We search 8 crystals of three elements for a Fermi velocity of 5.6 ×10⁵ m/s, within 0.1 ×10⁵ m/s. One candidate is calculated at a time, with RPBE in the unnamed code. The crystal structures were relaxed with PBE before these calculations. The mean atomic mass is already known for each candidate:

```
candidate        mean atomic mass (u)
NiPtTe2 (P-3m1)                127.24
FeCoNi (P3m1)                   57.82
Fe2NiPt (C2/m)                  91.37
CoPtTe2 (P-3m1)                127.30
MnPtTe2 (P-3m1)                126.30
NiPtRu2 (C2/m)                 113.98
PdPtTe2 (P-3m1)                139.18
NiPtW2 (C2/m)                  155.36
```

For crystals of three elements, earlier results link the two properties. Those with a higher mean atomic mass mostly have a higher Fermi velocity. The next candidate is chosen on this basis. The search begins with NiPtTe2, which gives 5.1 ×10⁵ m/s. Below the target, so we move to a higher mean atomic mass. PdPtTe2 has 139.18 u and gives 5.6 ×10⁵ m/s. This crystal meets the target of 5.6 ×10⁵ m/s. The search ends here.